We want the strain along [11-20] under uniaxial stress at which the mean nearest-neighbour distance of ScGaO3 (R-3) comes to 1.9873 Å, give or take 0.0004 Å, and we are finding it with PET-OMat-S in UPET. The available settings are -1.5, -0.75, 0, +0.75 and +1.5 %, and nothing in between can be run.

Starting from 0 %, we get 1.9918 Å. So far the result is too high. Since stretching a crystal usually moves its atoms apart, we moved to −1.5 % next, and that gave 1.9836 Å. A linear estimate from the last two runs points to about −0.82 %. The nearest available setting is −0.75 %, and it gives 1.9875 Å. With that inside the tolerance, we can stop. The search used three runs altogether.

The table below lists every run described above, in the order in which it was done.

| strain (%) | mean nearest-neighbour distance (Å) |
|---|---|
| 0 | 1.9918 |
| −1.5 | 1.9836 |
| −0.75 | 1.9875 |